Which of 8 crystals of space group R3m that contain tellurium has a c-axis lattice thermal conductivity at 300 K of 1.29 W/(m K), within 0.20 W/(m K)? You calculate the c-axis lattice thermal conductivity at 300 K for one candidate at a time with PET-OMAD-S in UPET 0.3.1. For each candidate you already know the mean atomic mass, as listed here.

| candidate | mean atomic mass (u) |
|---|---|
| Mg2ZnCd2Te5 | 98 |
| Zn5Te2Se3 | 82 |
| Zn2TeS | 73 |
| Mg2Cd2HgTe5 | 111 |
| GeTe | 100 |
| Cd2TeS | 96 |
| Cd5Te2Se3 | 105 |
| Mg2BeCd2Te5 | 92 |

We pick candidates with a simple rule that holds for crystals of space group R3m that contain tellurium: a higher mean atomic mass usually comes with a lower c-axis lattice thermal conductivity at 300 K.

You start with Zn5Te2Se3, which gives 7.92 W/(m K).

That is too high, so the next candidate has a higher mean atomic mass: Mg2Cd2HgTe5, with 111 u. It gives 1.16 W/(m K).

The value is close enough to 1.29 W/(m K), so this crystal is the answer.